Which of the 13 crystals that contain chlorine reaches a minimum direct gap of 5.032 eV, within 0.200 eV? We answer this by calculating candidates one at a time with PBEsol in PySCF.

For each candidate we already know the mean atomic mass, as shown below.

| candidate | structure | mean atomic mass (u) |
|---|---|---|
| K6ICl5 | Cmmm | 44.9 |
| AgBi2S3Cl | P2_1/m | 93.9 |
| Cs2AgSbCl6 | Fm-3m | 70.8 |
| LiCl | rock salt | 21.2 |
| Ag6ICl5 | Cmmm | 79.3 |
| Cs2ZrCl6 | Fm-3m | 63.3 |
| Cs2Au2Br3Cl3 | Fmm2 | 100.6 |
| Cs2AgBiCl6 | Fm-3m | 79.5 |
| PbCl2 | fluorite | 92.7 |
| Cs2TiCl6 | Fm-3m | 58.5 |
| CsCu2Cl3 | Cmcm | 61.1 |
| AgCl | rock salt | 71.7 |
| Cs2InAgCl6 | Fm-3m | 70.1 |

Among crystals that contain chlorine, a higher mean atomic mass has mostly gone together with a smaller minimum direct gap in earlier results. That trend helps decide which candidate to try next.

1. Our first calculation was for Ag6ICl5. Its minimum direct gap is 2.181 eV.
2. Since the value is too low, we picked K6ICl5, which has a lower mean atomic mass of 44.9 u. The result is 4.471 eV.
3. The result is below the target, which points to a crystal with a lower mean atomic mass. Next is LiCl (21.2 u), giving 6.256 eV.

After three runs, we stop here without a suitable crystal. To meet the target of 5.032 eV, the mean atomic mass should lie between 21.2 u and 44.9 u, as both our results and the search rule indicate. No remaining candidate has mean atomic mass in that interval. The closest we came was K6ICl5, with 4.471 eV.